The aim is to find the strain along [001] under uniaxial stress at which the band gap of Ba2AgSbO6 (I4/m) comes to 0.81 eV, within 0.01 eV. Calculations with AM05 in VASP are used for this. Structural relaxation had been carried out earlier with HSE06, not with the method of these calculations. The runs are restricted to the settings -2.4, -1.2, 0, +1.2 and +2.4 %. Intermediate values cannot be computed.

The first run, at +1.2 %, gives 0.94 eV. The value is too high, but a single run does not indicate the direction. A second run at 0 % gives 0.90 eV. A straight line through the last two runs reaches the target at about -2.7 %. The nearest setting available is -2.4 %, which gives 0.79 eV. The target is bracketed by -2.4 % and 0 %. A run at -1.2 %, which lies between them, gives 0.85 eV. No setting meets the tolerance. The target of 0.81 eV lies between the results for -2.4 % and -1.2 %, which are neighbouring settings, but neither result is close enough. The closer of the two is -2.4 %, with 0.79 eV. A straight line between the two results reaches the target at about -2.0 %.